Finding the pressure at which In2Ni3Cu (P-6m2) reaches the wanted mean nearest-neighbour distance

We look for the pressure at which In2Ni3Cu (P-6m2) has a mean nearest-neighbour distance of 2.5071 Å, within 0.0030 Å. All runs use PBEsol in VASP 6.6.1. At present, runs can be done only at 0, 3, 6 and 12 GPa.

At 3 GPa, the first run gives 2.4918 Å. The value so far is too low. Since pressure usually brings the atoms closer together, the next run used 0 GPa, which gave 2.5074 Å.

This is within tolerance of the target, so the search ends. An interpolation between the runs gives about 0.06 GPa for exactly 2.5071 Å.